## The strain along [110] under uniaxial stress at which Al7NiPt2Ru4 (P4mm) attains a prescribed uniaxial stress

The strain along [110] under uniaxial stress is varied until the uniaxial stress of Al7NiPt2Ru4 (P4mm) lies within 0.70 GPa of 5.42 GPa. The uniaxial stress is obtained with r2SCAN in VASP. Only the settings -2.4, -1.2, +1.2 and +2.4 % are available for calculation.

At -2.4 %, the first run yields -7.71 GPa. The last result was too low. The relevant physical fact is that more stretching needs more tensile stress. Accordingly, -1.2 % was chosen next. This run gave -3.78 GPa. A straight line through the last two runs reaches the target at about +1.6 %. The nearest available setting is +1.2 %, which gives 3.62 GPa. The change was in the right direction but too small. A run further on, at +2.4 %, gives 7.00 GPa. No available setting meets the target of 5.42 GPa within the tolerance. The target falls between the results for +1.2 % and +2.4 %, which are adjacent settings. Of these two, +2.4 % comes closest, with 7.00 GPa. Linear interpolation places the target at about +1.8 %.